Selecting from crystals that contain gallium by formation energy

Using the unnamed code with PBEsol, candidates from 14 crystals that contain gallium are calculated one by one until one has a formation energy of -3.29 eV/atom within 0.08 eV/atom. Each candidate's volume per atom, known from earlier calculations, is shown in the table.

| candidate | structure | volume per atom (Å³) |
|---|---|---|
| GaIn3SbP3 | R3m | 26.1 |
| AlGa2Sb3 | C222_1 | 28.8 |
| Ga2InSb3As2P4 | P1 | 23.7 |
| Ba2GaOsO6 | Fm-3m | 12.6 |
| AlGaCu2Te4 | I-4 | 26.8 |
| AlGa3InSb5 | R3m | 29.9 |
| Ga6In2As5N3 | Pm | 18.8 |
| ThGa4Co | Cmcm | 17.3 |
| Lu6AlGaO12 | R-3 | 12.5 |
| GaInSbAs | Cm | 28.4 |
| NaGa2AgTe4 | I-4 | 31.7 |
| ScGa2 | cubic Laves | 16.9 |
| ScAl2Ga3As6 | P31m | 23.6 |
| Ga3In5Au4 | P-43m | 21.8 |

Among crystals that contain gallium, earlier results show that a larger volume per atom mostly goes with a higher formation energy, and the choice follows this. Starting with AlGa3InSb5 gives -0.09 eV/atom. Above target, so the search moves to a smaller volume per atom: Lu6AlGaO12 at 12.5 Å³ gives -3.33 eV/atom. This crystal is the one sought, matching -3.29 eV/atom. The search ends after two runs.